Using r2SCAN+D3(BJ) in the unnamed code, the defect formation energy was computed candidate by candidate to find, among 13 point defects in crystals that contain germanium, one at 2.7 eV within 0.5 eV.

Values of the outward shift of the neighbours from earlier calculations were available for all candidates and are given below.

```
candidate     crystal structure                                                       defect  mean outward shift of neighbours (Å)
Si3Ge7C4                    R3m                   Ge vacancy (site 3 of 7), cell of 41 atoms                                   0.4
Si4Ge3Sn4C5                  Pm                   Sn vacancy (site 1 of 4), cell of 31 atoms                                   0.2
LiPd2Ge                 Heusler                          Li-on-Pd antisite, cell of 32 atoms                                   0.0
GeO2                   P4_2/mnm                                 Ge vacancy, cell of 47 atoms                                   0.1
Ti3GeO8                    C2/m                                 Ge vacancy, cell of 47 atoms                                   0.2
SiGeSn                     P3m1  Ge-on-Si antisite (next to 3 Ge and 1 Sn), cell of 24 atoms                                   0.0
SiGe2SnSe4S4                 Pm          S vacancy (next to 1 Ge and 2 Si), cell of 23 atoms                                   0.1
SiGe3Sn2N8                  R3m                   Sn vacancy (6-fold site), cell of 27 atoms                                   0.0
Si2GeN4                    Imma                   Si vacancy (4-fold site), cell of 55 atoms                                   0.2
Zn2SiGeAs4                  I-4                          Si-on-Ge antisite, cell of 40 atoms                                  −0.1
Li4MgHg2Ge                  R3m           Li-on-Hg antisite (14-fold site), cell of 32 atoms                                   0.0
In2Ge2O7                  Fd-3m                                 Ge vacancy, cell of 43 atoms                                   0.2
Ge2Sn3                     R-3m  Ge-on-Sn antisite (next to 3 Ge and 1 Sn), cell of 30 atoms                                  −0.1
```

Previous results on point defects in crystals that contain germanium showed the outward shift of the neighbours and the defect formation energy mostly rising together, those with a larger outward shift of the neighbours having a higher defect formation energy. This guided the search. The first candidate was the S vacancy in SiGe2SnSe4S4, with a calculated defect formation energy of 1.3 eV. The result fell short of the target, so a candidate with a larger outward shift of the neighbours was calculated next. For the Sn vacancy in Si4Ge3Sn4C5, with 0.2 Å, the result was 2.8 eV. The search among crystals ended here, as this candidate matched the target within the tolerance.